Films that contain tin with a chosen surface energy

Among 14 films that contain tin, one is wanted with a surface energy of 1.08 J/m², give or take 0.03 J/m². The surface energy comes from LDA calculations in VASP, run for one candidate at a time.

Earlier calculations already give the mean nearest-neighbour distance for every candidate, as listed here.

\begin{tabular}{lrrr}
\hline
candidate & crystal structure & film & mean nearest-neighbour distance (Å) \\
\hline
Ag3Sn(100) & Pmmn & 7.1 Å & 2.876 \\
TiSnO4(100) & I-4m2 & 5.7 Å & 1.903 \\
In2CuIrSn2(11-20) & R-3m & 6.7 Å & 2.663 \\
HfSnO4(100) & Cmmm & 10.1 Å & 2.005 \\
SnPbTe2(11-20) & R-3m & 4.5 Å & 2.937 \\
SnO2(100) & I4\_1/amd & 6.0 Å & 1.997 \\
CoNiSiSn(110) & P4mm & 4.5 Å & 2.325 \\
Pd2GeSn(100) & Pmn2\_1 & 3.6 Å & 2.467 \\
LiAuSn2(10-10) & P-3m1 & 3.7 Å & 2.623 \\
LiMg2Sn(010) & Cm & 8.1 Å & 2.869 \\
HfSnS3(010) & Pnma & 5.5 Å & 2.435 \\
Ni3Sn4(001) & C2/m & 5.0 Å & 2.506 \\
AgAuSn2(10-10) & P-3m1 & 7.4 Å & 2.733 \\
LiCu2Sn(10-10) & P6\_3/mmc & 3.6 Å & 2.430 \\
\hline
\end{tabular}

As a guide, earlier results show that films that contain tin with a larger mean nearest-neighbour distance mostly have a lower surface energy.

A first calculation for SnO2(100) yields a surface energy of 1.28 J/m². That is too high, so the next candidate has a larger mean nearest-neighbour distance: CoNiSiSn(110), with 2.325 Å. It gives 1.10 J/m². This crystal is within the tolerance, and the search is complete.